This section seeks the share of Si replaced by Sn that brings the lattice parameter b of Si2GeN4 (Pm) to 3.3265 Å within 0.0200 Å, using a series of SevenNet-l3i5+D3(BJ) calculations in SevenNet 0.13.0. The set of settings at which calculations were possible is limited to 0, 25, 50, 75 and 100 %.

A first run is made at 50 %, giving 3.1382 Å. Being too low, the first value calls for a second run, since the appropriate direction cannot be inferred from one result. At 0 %, the value is 2.9683 Å.

As the last step led away from the target, the next setting, 75 %, is chosen on the other side. It gives 3.2294 Å. The direction was correct but the step too small. A further run at 100 % yields 3.3292 Å. The target is thus reached within the tolerance, and the search ends here.